### InCuSn (P4mm): finding the pressure that gives the wanted density

We want the density of InCuSn (P4mm) to be 8.33 g/cm³, give or take 0.02 g/cm³. The setting we change is the pressure. Each run is a PET-OMAD-S calculation in UPET. Pick from 0, 1, 2 and 4 GPa. Those are the only settings we can run.

At 0 GPa, the first run gives 8.07 g/cm³. The last value was too low. Since pressure raises the density, the right move is toward 2 GPa. The result there is 8.33 g/cm³. This is close enough to the target of 8.33 g/cm³, and we stop after two runs.